Adjusting the biaxial strain in the (110) plane to reach a target density in SiC (zinc blende)

The task is to find the biaxial strain in the (110) plane at which SiC (zinc blende) has a density of 3.23 g/cm³, within 0.01 g/cm³. For this, calculations are made with LDA in CP2K 2026.2. It should be kept in mind that runs are possible at 0, +1.5, +3 and +4.5 % and at no other settings.

The search is started at 0 %, where 3.30 g/cm³ is obtained. The result obtained so far is too high. This can be corrected by using the fact that stretching a crystal usually lowers its density. On that basis +1.5 % is chosen, giving 3.22 g/cm³. The required accuracy has been reached, and the search is finished with two runs. If the runs are interpolated, exactly 3.23 g/cm³ would be reached at about +1.31 %.